The goal here is to find the biaxial strain in the (0001) plane at which Ga2AsN (R3m) has a volume per atom of 16.729 Å³, within 0.030 Å³. We answer this with LDA, using CP2K 2026.2. Calculations are available at -0.8, 0, +0.8 and +1.6 % and at no other settings.

As a starting point, we take 0 %. The result is 16.358 Å³. To correct a value that is too low, we use the fact that stretching a crystal usually gives it more volume. This leads to +1.6 %, and the run gives 16.750 Å³. Since this is close enough to 16.729 Å³, the search is complete. An interpolation between the runs places the exact value of 16.729 Å³ near +1.514 %.